Sought is the strain along [100] under uniaxial stress at which TiGeO4 (P2_1/c) has a volume per atom of 9.91 Å³, within 0.01 Å³. Calculations with PBEsol in VASP are used. Runs are restricted to -4.5, -3, -1.5 and 0 %, and no other settings can be used.

A first run is made at -1.5 %, giving 9.86 Å³. It is known that stretching a crystal usually gives it more volume. With the current value too low, 0 % was therefore chosen next, and 9.91 Å³ was obtained. The target of 9.91 Å³ is thus met within the tolerance, and the search is concluded after two runs.